# Finding the biaxial strain in the (0001) plane that gives Ga2SiTe (P3m1) a desired density

This section seeks the biaxial strain in the (0001) plane at which Ga2SiTe (P3m1) attains a density of 4.827 g/cm³, to within 0.010 g/cm³, using PBE+D3(BJ) as implemented in GPAW. Calculations are available only at -1, 0, +1 and +2 %, so the answer can be given only in terms of these settings.

The search begins at +1 %, where the calculation yields 4.666 g/cm³.

The present value is too low. Given that stretching a crystal usually lowers its density, the appropriate step is towards 0 %, and the run at that setting returned 4.744 g/cm³.

A straight line through the last two runs reaches the target at about -1.1 %. The nearest available setting is -1 %, which gives 4.824 g/cm³.

With this value inside the tolerance, the search is complete, having taken three runs in total.